**Screening crystals of four elements for a target shear modulus**

Task: among 13 crystals of four elements, find one with a shear modulus of 40.1 GPa, within 4.0 GPa. Method: SevenNet-0. Program: SevenNet. One candidate per run. The volume per atom of every candidate is known from earlier calculations:

\begin{tabular}{lrr}
\hline
candidate & structure & volume per atom (Å³) \\
\hline
Zr2Ti2CrN5 & Immm & 10.695 \\
ZnAl4CdO8 & F-43m & 10.327 \\
Si2Sb3AsO14 & P3 & 14.755 \\
GaIn2BiSe6 & R3 & 26.927 \\
CrInCN & P4/mmm & 11.741 \\
Zn2SiSnAs4 & Ama2 & 24.496 \\
Cs4GaB3Se12 & P1 & 32.332 \\
MnIn4FeO8 & F-43m & 13.590 \\
SrTi2PbO6 & Fm-3m & 12.397 \\
RbAuC2N2 & R-3 & 27.591 \\
ZrTaAlC3 & C2/c & 11.514 \\
HfTiMo2Si8 & P2 & 14.437 \\
Sc2InBiN4 & P4/mmm & 13.267 \\
\hline
\end{tabular}

Among crystals of four elements, a larger volume per atom mostly goes with a lower shear modulus, according to earlier results. We use this to choose the next candidate.

ZrTaAlC3 is calculated first. The shear modulus is 137.3 GPa.

The last result is too high, so the search moves to a larger volume per atom. GaIn2BiSe6 (26.927 Å³) gives 7.3 GPa.

A straight line through the last two results puts the target at a volume per atom of about 23.038 Å³. Closest among those left is Zn2SiSnAs4 (24.496 Å³), which gives 13.9 GPa.

A straight line through the last two results puts the target at a volume per atom of about 14.846 Å³. Of the candidates left, Si2Sb3AsO14 comes nearest with 14.755 Å³, and it gives 22.7 GPa.

The last result is too low, so the search moves to a smaller volume per atom. CrInCN (11.741 Å³) gives 65.2 GPa.

A linear estimate places the target near a volume per atom of 13.521 Å³. The next candidate is MnIn4FeO8 (13.590 Å³), the closest of those remaining, with a result of 40.5 GPa.

The result is within the tolerance. This crystal is the answer. The search took six runs.